What biaxial strain in the (10-10) plane gives KSnAs (P6_3mc) the wanted strain normal to the plane

Aim of these runs: find the biaxial strain in the (10-10) plane at which the strain normal to the plane of KSnAs (P6_3mc) comes to -1.175 % within 0.100 %. Method: PET-MAD-S 1.6, program: UPET. My calculations are restricted to -2, -1, +1 and +2 %, so the answer has to come from those runs.

Starting point: -2 %, giving 1.413 %. A crystal that is stretched in a plane usually gets thinner across it. With the current value too high, that points me to -1 %, and the run there gives 0.675 %. The value moved toward the target without reaching it, so I continue to +2 % and get -1.157 %. Close enough to -1.175 %. I stop the search after three runs.